I searched for the thickness of a hydrogen-capped film with (110) faces at which the electron affinity of SnC (zinc blende) comes to 2.31 eV, with a tolerance of 0.02 eV, running PBEsol in GPAW. Keep in mind that I can only compute at 3.6, 5.3, 7.1 and 8.9 Å.

At 7.1 Å the first calculation gives 2.35 eV. This is above the target, but one run isn't enough to know where to go, so the second run was at 3.6 Å, giving 1.76 eV. The target falls between 3.6 Å and 7.1 Å. At 5.3 Å, between them, I get 2.31 eV. This is close enough to 2.31 eV, so no further runs were needed.

To sum up, here is each run in the sequence I carried them out:

| thickness (Å) | electron affinity (eV) |
|---|---|
| 7.1 | 2.35 |
| 3.6 | 1.76 |
| 5.3 | 2.31 |